# Screening films that contain carbon for a target work function

We have 9 films that contain carbon and want one with a work function of 4.5 eV, allowing 0.1 eV. Calculations with PBEsol in VASP 6.6.1 are made for one candidate at a time. The mean nearest-neighbour distance of each candidate is known from earlier calculations and is listed below.

```
candidate      crystal structure                     film  mean nearest-neighbour distance (Å)
Hf3C2N(100)                 C2/m                   13.7 Å                                2.239
Zr2TaC2N(001)             I4/mmm                   13.7 Å                                2.189
TaWC(11-20)                 P3m1                    4.6 Å                                2.075
Zr5C2N3(100)                C2/m                    7.3 Å                                2.173
Ag3CO3(010)                    –    9 Å, C at the surface                                1.780
NbVCN(11-20)                P3m1                    7.2 Å                                2.009
Hf3Nb2C5(001)                  –  12 Å, Nb at the surface                                2.175
Sr2AuC(001)                 Cmcm                   12.5 Å                                2.669
NbVC(11-20)                 P3m1                    4.5 Å                                2.006
```

Among films that contain carbon, a larger mean nearest-neighbour distance has mostly gone together with a smaller work function in earlier results, and this guides our choice.

Starting with Hf3Nb2C5(001), we obtain 3.8 eV. The result is below the target. We therefore try NbVC(11-20), with a smaller mean nearest-neighbour distance of 2.006 Å, and obtain 3.6 eV. The result for NbVC(11-20) moved away from the target, against the rule of thumb, so the mean nearest-neighbour distance is not all that counts. We continue the search. We fall short of the target, so the next candidate is Ag3CO3(010), with a smaller mean nearest-neighbour distance of 1.780 Å. Its result is 4.5 eV. This value is within the tolerance, so this crystal is the one we wanted.